### Finding the biaxial strain in the (001) plane at which Al8Cu2PtRu (C222) has a given density

Exercise: at which biaxial strain in the (001) plane does the density of Al8Cu2PtRu (C222) reach 5.883 g/cm³, within 0.010 g/cm³? We answer this with calculations using PET-MAD-S 1.6 in UPET. The allowed settings are -2.25, -1.5, -0.75 and 0 %. We cannot run a calculation at any other setting.

We start at -1.5 %. The result is 5.905 g/cm³.
We have a value that is too high. It is known that stretching a crystal usually lowers its density. This points to 0 % as the next setting. That run gives 5.808 g/cm³.
The target falls between the values at -1.5 % and 0 %. The next setting, -0.75 %, lies between them. It gives 5.855 g/cm³.
Compare the neighbouring settings -1.5 % and -0.75 %. One result lies above 5.883 g/cm³ and one below. Neither is within the tolerance, so no setting fits. The nearer result belongs to -1.5 %: 5.905 g/cm³. A straight line between them meets the target at about -1.17 %.